At what strain along [111] under uniaxial stress does Ge (diamond) have a maximum zone-centre phonon frequency without LO shift of 289.41 cm⁻¹, within 0.40 cm⁻¹? Calculations with LDA in CP2K answer this. Calculations are available only at the following settings: 0, +1, +2 and +3 %.

A first calculation at +2 % returns 291.28 cm⁻¹. Too high, and with only one point the trend is unknown. A run at +1 % gives 296.39 cm⁻¹.

Going the other way, to +3 %, gives 289.54 cm⁻¹. The search is complete after three runs, since the result lies within the tolerance.

All runs are collected in the following table, in the order carried out.

\begin{tabular}{lr}
\hline
strain (\%) & max. phonon at Γ, no LO shift (cm⁻¹) \\
\hline
2 & 291.28 \\
1 & 296.39 \\
3 & 289.54 \\
\hline
\end{tabular}